The task is to find the biaxial strain in the (001) plane at which ScTaB4 (Pmmm) has a volume per atom of 9.20 Å³, within 0.01 Å³, using PBE calculations in VASP 6.6.1. Here the choice is restricted: a run can be set up at -1.5, -1, -0.5 and 0 %, but nowhere else.

At 0 %, the starting point, the result is 9.44 Å³. It is well established that stretching a crystal usually gives it more volume. Given that the current value is too high, -1 % is the natural next choice, and it yields 9.28 Å³. A straight line through the last two runs reaches the target at about -1.50 %. The nearest available setting is -1.5 %, which gives 9.20 Å³. Close enough: the search is complete.